## Finding the biaxial strain in its plane that gives Zr3Hf2S10 (single layer) the right film height

The question is which biaxial strain in its plane gives Zr3Hf2S10 (single layer) a film height of 2.96 Å, within a tolerance of 0.01 Å. Each step is a calculation with PBE, carried out in GPAW. Runs are available at -2.4, -1.2, 0, +1.2 and +2.4 % and at no other settings.

The first run, at 0 %, gives 2.91 Å.

The result lies below the target. To find out which way to go, a second run is made at -1.2 %, and it gives 2.96 Å.

With that, the target of 2.96 Å is met within the tolerance, and two runs turned out to be enough.